Among 12 films that contain sulfur, the one with an ionisation energy of 5.582 eV, within 0.060 eV, is sought. The ionisation energy is calculated for one candidate at a time, with PBEsol in VASP. For each candidate, band gap has already been calculated. The results are given in the table.

| candidate | crystal structure | film | band gap (eV) |
|---|---|---|---|
| KBiS2(11-20) | R-3m | 8.2 Å | 2.03 |
| MgCd3Te2S2(11-20) | R3m | 4.3 Å | 2.24 |
| Sn2SeS(11-20) | R-3m | 8.3 Å | 0.73 |
| K2S3(100) | Cmc2_1 | 7.1 Å | 1.69 |
| Mg2Zn2SeS3(11-20) | P3m1 | 7.9 Å | 2.67 |
| CuAsS(100) | Pnma | 11.3 Å | 0.15 |
| NaYbS2(11-20) | R-3m | 7.7 Å | 2.52 |
| NaYS2(11-20) | R-3m | 5.9 Å | 1.63 |
| CdSiCS(11-20) | P3m1 | 10.0 Å | 0.85 |
| CsKS(110) | half-Heusler | 8.2 Å | 1.67 |
| CdHg4S5(11-20) | R3m | 4.1 Å | 1.36 |
| Cd2SeS(11-20) | P3m1 | 8.4 Å | 1.72 |

The choice is guided by earlier results for films that contain sulfur. In these, a larger band gap mostly went with a higher ionisation energy.

A first calculation is made for Cd2SeS(11-20). It gives 5.982 eV. The value is too high. The next candidate, CdHg4S5(11-20), has a smaller band gap (1.36 eV). For it, 5.572 eV is obtained. The crystal sought has therefore been found.